# Which of the crystals that contain scandium has the wanted Debye temperature

The task is to find, among 10 crystals that contain scandium, a crystal with a Debye temperature of 211 K, give or take 20 K. We compute the candidates one by one with SevenNet-l3i5 in SevenNet. For all candidates, the mean atomic mass is known in advance:

```
candidate          mean atomic mass (u)
Sc2AlInN4 (P2/m)                   36.0
YScAl2O6 (P2_1/c)                  28.4
YSc2AlN4 (P2/m)                    32.7
ScCuTe2 (P3m1)                     90.9
ScTaPb2S6 (C2/m)                   83.3
ScAlO3 (Imma)                      24.0
ScAl3Ga4O12 (R3)                   29.8
Y2Sc3AlN6 (P3m1)                   35.3
YSc2In2N5 (Cmcm)                   47.8
Sc3AlN4 (C2/m)                     27.2
```

For crystals that contain scandium, those with a higher mean atomic mass mostly have a lower Debye temperature. We use this to choose the next candidate. We calculate Y2Sc3AlN6 first and get 670 K. Since the result is too high, the next candidate has a higher mean atomic mass: ScTaPb2S6, at 83.3 u, giving 222 K. The target is met by ScTaPb2S6, at 222 K, after two runs.